**A crystal with a target band gap among crystals with the wurtzite structure**

Among 10 crystals with the wurtzite structure, the aim is one with a band gap of 4.74 eV, within 0.40 eV. Candidates are calculated one after another with GLLB-SC in GPAW. These values rest on structures relaxed with PBEsol. Below is the mean atomic mass of each candidate, which is already known.

```
candidate,mean atomic mass (u)
GaN,42
LiCl,21
AgH,54
MgO,20
SiGe,50
AlSb,74
SnC,65
CuI,95
LiBr,43
LiF,13
```

Earlier results for crystals with the wurtzite structure point to a rule that holds for most of them: a higher mean atomic mass goes with a smaller band gap. The candidates were picked on that basis.

I started with SiGe. Its band gap comes out as 0.78 eV.

The value is too low, so a lower mean atomic mass is needed. LiCl, at 21 u, gives 10.22 eV.

A linear estimate through the last two results puts the mean atomic mass at about 38 u. The nearest remaining crystal, GaN at 42 u, gives 3.21 eV.

After three runs, I have stopped the search with nothing found. The results and the search rule put the mean atomic mass of the wanted crystal between 21 u and 42 u, with 4.74 eV as the aim, but no candidate left untried lies in that interval. The closest was GaN, with 3.21 eV.